### Choice of the strain along [100] under uniaxial stress for a given transverse strain of TaNbP2 (Pmm2)

We search for the strain along [100] under uniaxial stress that brings the transverse strain of TaNbP2 (Pmm2) to -0.29 % ± 0.03 %. All runs use PET-OMat-S in UPET 0.3.1. The choice of setting is limited to -1, -0.5, +0.5 and +1 %.

First run: +0.5 %, giving -0.15 %.

So far the value is too high. We know that a crystal that is stretched in one direction usually shrinks across it. The search therefore moves to +1 % and obtains -0.28 %. The target is met within the tolerance, and the search is complete.